A crystal with a target minimum direct gap among crystals of space group I-4

Here the goal is a minimum direct gap of 1.58 eV, to within 0.05 eV, among 11 crystals of space group I-4. I did the calculations one by one with HSE06 in VASP 6.6.1.

The table below gives the known mean atomic mass of each candidate.

```
candidate    mean atomic mass (u)
CdAg2SiTe4                  108.3
SiSnPb2P4                    85.6
In4SeC2S                     74.3
Al4SeC2S                     30.4
Zn2AlPN4                     30.6
ZnCu2GeSe4                   72.6
Mg2SiSnAs4                   61.9
CuAgHgSiS4                   66.0
Ga4SeC2S                     51.7
CuAgHgSiSe4                  89.5
LiGaHg2Te4                  123.5
```

Among crystals of space group I-4, a higher mean atomic mass has mostly gone with a smaller minimum direct gap in earlier results. I relied on that when picking candidates. I started with CdAg2SiTe4, which gives 1.49 eV. To bring the value up, CuAgHgSiSe4 is chosen for its lower mean atomic mass (89.5 u). Result: 0.94 eV. That result for CuAgHgSiSe4 goes against the trend, so the mean atomic mass alone doesn't decide it. I continued from this point. To bring the value up, In4SeC2S is chosen for its lower mean atomic mass (74.3 u). Result: 1.31 eV. A straight line through the last two results puts the target at a mean atomic mass of about 63.2 u. Of the candidates left, Mg2SiSnAs4 comes nearest with 61.9 u, and it gives 1.91 eV. Linearly, the last two results point to a mean atomic mass of about 68.7 u. The nearest remaining crystal is CuAgHgSiS4 with 66.0 u. It comes out at 1.57 eV. So this is the crystal I was looking for.